### Finding the biaxial strain in its plane that gives GeS (single layer) a chosen minimum direct gap

The question here is which biaxial strain in its plane brings the minimum direct gap of GeS (single layer) to 2.07 eV, with a tolerance of 0.02 eV. The runs were done with PBE in Quantum ESPRESSO. The set of possible settings is limited to -2.4, -1.2, 0, +1.2 and +2.4 %.

The search begins with a run at 0 %, which gives 1.90 eV. We are below the target and cannot yet tell which way to move, so we run at +2.4 %. The result is 2.08 eV. This is within the tolerance, so the search ends here.